The question is which biaxial strain in the (0001) plane brings the volume per atom of SiO2 (P3_221) to 12.3 Å³, within 0.1 Å³. Calculations with PET-OMAD-S+D3(BJ) in UPET 0.3.1 answer it. The available settings are -1, 0, +1 and +2 %. No others can be run.

Run one is at +1 %. It gives 12.6 Å³.

The value so far is too high. It is known that stretching a crystal usually gives it more volume. This points to 0 %. The run there gave 12.3 Å³. The value falls inside the tolerance. The search took two runs in all.